The question is which of 8 crystals that contain nitrogen has a density within 0.200 g/cm³ of 5.121 g/cm³. PET-OMAD-S calculations in UPET 0.3.1 are done for one candidate at a time.

The mean atomic mass of each candidate is already known and is listed below.

| candidate | structure | mean atomic mass (u) |
|---|---|---|
| Hf3Ge3N8 | R-3m | 61.8 |
| Al2Ga4PN5 | P3m1 | 36.2 |
| Zr2HfNbN4 | Cmmm | 63.7 |
| Nb4CN3 | R-3m | 53.2 |
| YSc2N3 | Immm | 36.8 |
| Ti2MoCN2 | Imm2 | 38.6 |
| GaIn4B3N8 | P3m1 | 42.1 |
| ScGa4InN6 | Cm | 43.6 |

Earlier results for crystals that contain nitrogen show that those with a higher mean atomic mass mostly have a higher density. This was used to guide the choice. The first candidate is Hf3Ge3N8, with a density of 8.851 g/cm³. The value is above the target, and Ti2MoCN2, with a lower mean atomic mass of 38.6 u, is tried next. It gives 6.643 g/cm³. The value exceeds the target. Next is Al2Ga4PN5, whose mean atomic mass is lower, at 36.2 u. The result is 4.908 g/cm³. A straight line through the last two results puts the target at a mean atomic mass of about 36.5 u. Of the crystals left, YSc2N3 comes nearest, at 36.8 u, and gives 5.004 g/cm³. With this result the search is complete: this crystal is the one required.